This section searches 9 crystals that contain tellurium for a crystal with a minimum direct gap of 0.74 eV, allowing a deviation of 0.02 eV. Calculations with LDA in CP2K 2026.2 are carried out for one candidate after another.

For each candidate, the formation energy has already been calculated. These values are given in the table that follows.

```
candidate,formation energy (eV/atom)
Bi2Sb2Te3S3 (Cm),-0.19
KAg2SbTe4 (I-42m),-0.13
AlGaAg2Te4 (I-4),-0.27
Bi2Te2S (R3m),-0.24
MgCd4Te5 (R3m),-0.46
ZnPbTe2 (P6_3mc),-0.21
KScTe2 (R-3m),-1.34
Cd4Te3Se (P-4m2),-0.40
ScSbTe2Se (P2_1/m),-0.82
```

Earlier results for crystals that contain tellurium show that those with a higher formation energy mostly have a smaller minimum direct gap. This guides the choice of candidates.

1. The first candidate is Bi2Te2S, whose minimum direct gap comes out as 0.40 eV.
2. Because the last result is too low, the search moves to a crystal with a lower formation energy, namely ScSbTe2Se (-0.82 eV/atom). The result is 0.73 eV.

That result is within the tolerance, so this is the crystal that was sought.